The thickness of a film with (110) faces that gives AlP (zinc blende) a chosen electron affinity

The target is an electron affinity of 5.0 eV for AlP (zinc blende), within 0.1 eV. The setting to vary is thickness of a film with (110) faces. Each run uses r2SCAN in GPAW. The settings at which a calculation may be performed are restricted to 5.8, 9.7, 13.5 and 17.4 Å.

The first result is 4.6 eV. It comes from the run at 9.7 Å.

The value is too low. With one run, the direction is open. A second run at 13.5 Å yields 4.5 eV.

The value moved away from the target. The direction must change. A run at 5.8 Å gives 5.0 eV.

The target is met within the tolerance. That ends the search after three runs.